Searching crystals of space group Imm2 for a given Young's modulus

Exercise: which of 11 crystals of space group Imm2 has a Young's modulus of 202 GPa, within 6 GPa? The Young's modulus is calculated with MACE-MPA-0 in MACE, one candidate at a time.

Below, volume per atom for each candidate, taken from earlier calculations.

```
candidate	volume per atom (Å³)
Ni3Pd	12.2
Al2CoNi	11.8
Ti2Mo2CN3	10.0
Al3Ga2AsP4	21.3
Ga3SbP2	23.5
Al3SbP2	23.3
Cd4HgTe5	36.9
MgZn4O5	12.4
MgZnCdO3	13.7
B3SbP2	13.8
LuYAl2O6	10.2
```

Earlier results for crystals of space group Imm2 show that a larger volume per atom mostly goes with a lower Young's modulus. This guides the choice.

We start with Ga3SbP2: 95 GPa. Since the value is too low, MgZn4O5 follows, its volume per atom being smaller at 12.4 Å³. It yields 115 GPa. Too low, so the next pick has a smaller volume per atom: Ti2Mo2CN3, 10.0 Å³, giving 328 GPa. Linear estimate from the last two results: a volume per atom of about 11.4 Å³. The closest remaining candidate is Al2CoNi, at 11.8 Å³. It gives 223 GPa. A straight line through the last two results puts the target at a volume per atom of about 12.2 Å³. Of the crystals left, Ni3Pd comes nearest (12.2 Å³), and it gives 203 GPa. Its value matches 202 GPa within the tolerance, so this is the crystal looked for.